The question to be answered is which of 9 crystals that contain potassium has a shear modulus of 107.1 GPa, within 3.0 GPa. The shear modulus is calculated for one candidate at a time with SevenNet-l3i5 in SevenNet. The formation energy of each candidate is known from earlier calculations and is listed in the table below.

```
candidate,structure,formation energy (eV/atom)
RbKMg2F6,P4/mmm,-3.310
K2NbSbO6,Fm-3m,-2.001
K8NbGaO8,C2/m,-1.505
KLaHf2Se6,P4/mmm,-1.364
KLiTa2O6,Cmmm,-2.615
K2NbSbO6,Amm2,-1.986
KAgMo2C2,P-6m2,0.462
KLaTi2O6,Fm-3m,-3.003
K2TaSbO6,P4/mmm,-2.101
```

For crystals that contain potassium, earlier results indicate that the shear modulus is mostly lower where the formation energy is higher. This trend is used in choosing the next candidate.

1. The first candidate is K2NbSbO6 (Amm2), and its shear modulus is found to be 90.4 GPa.
2. A value below the target calls for a crystal with a lower formation energy. The choice falls on K2TaSbO6 (−2.101 eV/atom), which yields 112.9 GPa.
3. A value above the target calls for a crystal with a higher formation energy. The choice falls on K2NbSbO6 (Fm-3m) (−2.001 eV/atom), which yields 107.2 GPa.

This result is within the tolerance of the target, so the search among the crystals is complete.